# Selection of a crystal by longitudinal speed of sound from crystals that contain mercury

Which of 13 crystals that contain mercury has a longitudinal speed of sound of 3.22 km/s, within 0.05 km/s? The longitudinal speed of sound is calculated with PBEsol in VASP 6.6.1, one candidate at a time. The table lists the mean nearest-neighbour distance of every candidate, taken from earlier calculations.

```json
[
  {"candidate": "CdHgS2 (P6_3mc)", "mean nearest-neighbour distance (Å)": 2.5345},
  {"candidate": "Mg2Hg2SeS3 (P3m1)", "mean nearest-neighbour distance (Å)": 2.5092},
  {"candidate": "Mg2HgSe2S (I-4m2)", "mean nearest-neighbour distance (Å)": 2.5316},
  {"candidate": "BaHgO2 (R-3m)", "mean nearest-neighbour distance (Å)": 2.1492},
  {"candidate": "HgTe (NiAs type)", "mean nearest-neighbour distance (Å)": 3.0252},
  {"candidate": "Cd3HgTe2Se2 (P3m1)", "mean nearest-neighbour distance (Å)": 2.6901},
  {"candidate": "Mg2HgC3N6 (C2/m)", "mean nearest-neighbour distance (Å)": 1.4913},
  {"candidate": "Zn3HgTe2S2 (P3m1)", "mean nearest-neighbour distance (Å)": 2.4291},
  {"candidate": "Hg3Se2S (I-4m2)", "mean nearest-neighbour distance (Å)": 2.6101},
  {"candidate": "Mg4ZnHgAs4 (P3m1)", "mean nearest-neighbour distance (Å)": 2.6683},
  {"candidate": "TaHg3 (Cu3Au type)", "mean nearest-neighbour distance (Å)": 3.0171},
  {"candidate": "Zn3HgSe2S2 (Pmm2)", "mean nearest-neighbour distance (Å)": 2.3923},
  {"candidate": "LaCdHg2 (Heusler)", "mean nearest-neighbour distance (Å)": 3.1585}
]
```

The search is guided by earlier results for crystals that contain mercury, in which a larger mean nearest-neighbour distance mostly came with a lower longitudinal speed of sound. The search starts with Zn3HgTe2S2, which gives 3.67 km/s. The result exceeds the target. Next comes Cd3HgTe2Se2, whose mean nearest-neighbour distance is larger at 2.6901 Å. Result: 3.20 km/s. The search ends with this crystal.